The question is which of 8 films with (11-20) faces has an ionisation energy equal to 5.6 eV to within 0.1 eV. Candidates are calculated one after another with r2SCAN, using the unnamed plane-wave code. The candidates and their band gap, as obtained in earlier calculations:

```
candidate,crystal structure,film,band gap (eV)
YScInN3(11-20),P3m1,8.4 Å,1.0
GaInAs2(11-20),P3m1,8.3 Å,1.6
CsCd4As3(11-20),R-3m,6.7 Å,0.3
GaBiTeO6(11-20),P312,7.8 Å,2.5
Y3In2N5(11-20),R-3m,3.4 Å,0.9
Cd3Hg2Se2S3(11-20),R3m,6.4 Å,1.5
GaCdSbSe(11-20),R3m,10.8 Å,1.4
Cd2PCl(11-20),R3m,10.8 Å,1.2
```

Among films with (11-20) faces, a larger band gap has mostly gone with a higher ionisation energy in earlier results. The next candidate is chosen on this basis.

For YScInN3(11-20), the first crystal calculated, the ionisation energy comes out as 3.6 eV. To raise the result, GaBiTeO6(11-20) is chosen, whose band gap is larger (2.5 eV). Its value is 7.3 eV. Assuming a linear relation between the last two points gives 1.8 eV. The remaining candidate closest to this in band gap is GaInAs2(11-20) (1.6 eV). Its value is 5.4 eV. Search terminated without result. From the results so far and the search rule, the sought crystal should have a band gap between 1.6 eV and 2.5 eV. None of the untried candidates falls in this interval. Closest value obtained: 5.4 eV, for GaInAs2(11-20).